The task is to find, among 12 crystals that contain lead, one with an effective electron mass of 0.51 mₑ (within 0.02 mₑ). Candidates are calculated one by one using rev-vdW-DF2 in VASP 6.6.1.

Here is the band gap of each candidate, from earlier calculations.

| candidate | structure | band gap (eV) |
|---|---|---|
| Sn7PbO8 | Cm | 1.17 |
| SrPbAsI | R3m | 1.39 |
| SnPbO2 | P4/nmm | 0.69 |
| SnPbCl4 | C2/m | 2.43 |
| Pb4TeSe2S | Cm | 0.59 |
| MgPbO2 | P4/nmm | 1.80 |
| BePbS2 | P-6m2 | 0.75 |
| PbTe | Cmcm | 0.61 |
| CdPb3O4 | P4mm | 1.33 |
| PbI2 | Cmce | 2.16 |
| NbInPb2O6 | Pmm2 | 2.34 |
| PbSeO3 | P2_1/m | 2.87 |

For crystals that contain lead, the band gap and the effective electron mass have mostly risen together in earlier results. So we pick candidates with that in mind.

For Pb4TeSe2S, the first candidate, the calculation gives 0.15 mₑ.

That is too low, so next is a crystal with a larger band gap. This is PbI2, at 2.16 eV, and it gives 0.32 mₑ.

The last result sits below the target. Next comes PbSeO3, with its larger band gap of 2.87 eV, and it gives 0.50 mₑ.

That fits the target of 0.51 mₑ. The crystal is found after three runs.